Dependence of the volume per atom of Na2SO (P31m) on biaxial strain in the (0001) plane

The question is at which biaxial strain in the (0001) plane the volume per atom of Na2SO (P31m) comes to 18.592 Å³ to within 0.060 Å³. It is answered by calculations with PBE in VASP 6.6.1. The protocol allows calculations at -2, -1, 0, +1 and +2 % and at no intermediate or further settings.

Run 1, at 0 %, gives 17.991 Å³. At this stage the result is too low, and stretching a crystal usually gives it more volume. Setting +1 % is therefore run next. It gives 18.268 Å³. On a linear estimate the target lies at about +2.2 %. Of the settings available, +2 % is nearest. It gives 18.558 Å³. This meets the target of 18.592 Å³ within the tolerance, and the search stops here.